### The mean nearest-neighbour distance of SiC (P3m1) as a function of biaxial strain in the (10-10) plane

The aim is to find the biaxial strain in the (10-10) plane that brings the mean nearest-neighbour distance of SiC (P3m1) to 1.8988 Å, within 0.0020 Å. Each run is a PBEsol calculation in GPAW. For reference, the available settings are -3, -1.5, 0, +1.5 and +3 %, and no others.

At 0 %, the first calculation yields 1.8887 Å.

A value that is too low calls for a change of setting, and stretching a crystal usually moves its atoms apart. The next choice is +3 %, with a result of 1.8981 Å.

That is close enough to the target of 1.8988 Å, and the search stops here.